**Finding a target transverse speed of sound among crystals of space group P6_3/mmc that contain antimony**

The task: among 9 crystals of space group P6_3/mmc that contain antimony, find one with a transverse speed of sound of 1.593 km/s, within 0.050 km/s. Each candidate is calculated in turn with PBEsol in VASP.

Each candidate has a known volume per atom. These values come from earlier calculations and are listed below.

```
candidate,volume per atom (Å³)
Na3Sb,28.839
Li3Sb,19.269
SrAuSb,27.329
KBeSb,27.094
CaAuSb,24.788
NaHgSb,28.591
BaAuSb,29.985
CsHgSb,39.335
KHgSb,33.928
```

A rule from earlier results applies to crystals of space group P6_3/mmc that contain antimony. Those with a larger volume per atom mostly have a lower transverse speed of sound. So the volume per atom guides the choice.

For Na3Sb, the first candidate, the calculation gives 2.157 km/s.

The value is above the target. Next is KHgSb, with a larger volume per atom of 33.928 Å³. It gives 1.593 km/s.

It meets the tolerance. This crystal is the answer, found after two runs.